For Ga7Te10 (R32), the density should reach 6.51 g/cm³, within 0.06 g/cm³. The pressure needed is found with PET-MAD-S 1.6 in UPET 0.3.1. Calculations are available only at 0, 2, 4, 6 and 8 GPa.

Starting at 4 GPa, the value is 6.06 g/cm³. So far the result is too low, and pressure raises the density. The search therefore continues with 6 GPa, giving 6.30 g/cm³. A linear estimate from the last two runs puts the target near 7.7 GPa. The closest available setting is 8 GPa, which gives 6.51 g/cm³. That lies close enough to the target of 6.51 g/cm³, and the search stops here.